Using SevenNet 0.13.0 with SevenNet-0, we vary the strain along [1-100] under uniaxial stress for Mg7Zn (P-6m2) until its volume per atom comes to 21.669 Å³, within 0.005 Å³. The setting can take the values -1, -0.5, 0, +0.5 and +1 %, and runs at intermediate settings are not possible.

We start at +1 % and obtain 21.765 Å³. Setting +0.5 % is tried next and gives 21.740 Å³. The choice follows from the last result being too high, since stretching a crystal usually gives it more volume. A straight line through the last two runs reaches the target at about −0.92 %. The nearest available setting is −1 %, which gives 21.670 Å³. This is within the tolerance, so the search stops here.

All runs so far are collected below in the order they were carried out.

```json
[
  {"strain (%)": 1, "volume per atom (Å³)": 21.765},
  {"strain (%)": 0.5, "volume per atom (Å³)": 21.740},
  {"strain (%)": -1, "volume per atom (Å³)": 21.670}
]
```